Among 8 crystals of space group Cm, we look for one with an effective electron mass of 0.05 mₑ, to within 0.01 mₑ. Each candidate is calculated in turn with r2SCAN+SOC, using the unnamed plane-wave code. The table below gives the band gap of the candidates, as found in earlier calculations.

```
candidate      band gap (eV)
ZnCd2HgSe4             0.575
Al2InSb2As             0.869
Zn3In3As2PTe3          0.535
ZnHgSe2                0.345
BeCu2SiSeS3            1.586
CaCu2SiSeS3            1.830
Al2GaSb2As             0.966
ZnCu2SiSeS3            1.435
```

Earlier results for crystals of space group Cm show that those with a larger band gap mostly have a larger effective electron mass, and this guides the choice.

The search begins with ZnCu2SiSeS3, whose effective electron mass turns out to be 0.21 mₑ.

Too high. The next candidate, Al2InSb2As, has a smaller band gap of 0.869 eV and gives 0.09 mₑ.

A straight line through the last two results puts the target at a band gap of about 0.680 eV. Of the remaining candidates, ZnCd2HgSe4 comes nearest (0.575 eV), and it gives 0.07 mₑ.

Since the value is too high, we pick a candidate with a smaller band gap. That is Zn3In3As2PTe3, at 0.535 eV, which yields 0.06 mₑ.

That matches the target of 0.05 mₑ, so this crystal is the one sought.